**Matching a wanted minimum direct gap within sheets that contain tungsten**

Among 11 sheets that contain tungsten, one with a minimum direct gap of 1.8 eV, within 0.1 eV, is sought. Calculations use PBE in VASP, for one candidate at a time. Earlier calculations give the mean nearest-neighbour distance of each candidate. The table lists these values.

| candidate | mean nearest-neighbour distance (Å) |
|---|---|
| W2SnSeS5 | 2.456 |
| WMoTe2Se2 | 2.612 |
| Hg2WO4 | 1.940 |
| ZrW2Se3S3 | 2.497 |
| W2Se3O | 2.309 |
| WMoO4 | 2.041 |
| HfW2Se3S3 | 2.498 |
| W3Se5S | 2.491 |
| W2TeS3 | 2.468 |
| ReWSe2S2 | 2.442 |
| W2Mo2Se3S5 | 2.444 |

The choice follows a trend seen in earlier results for sheets that contain tungsten. Those with a larger mean nearest-neighbour distance mostly have a smaller minimum direct gap. The search begins with WMoTe2Se2, which gives a minimum direct gap of 1.2 eV. The result is too low. We turn to a smaller mean nearest-neighbour distance and choose W2Mo2Se3S5 (2.444 Å). It yields 1.6 eV. A straight line through the last two results puts the target at a mean nearest-neighbour distance of about 2.360 Å. Of the crystals left, W2Se3O comes nearest, with 2.309 Å. It gives 1.8 eV. The crystal matches the target within the tolerance. The search ends.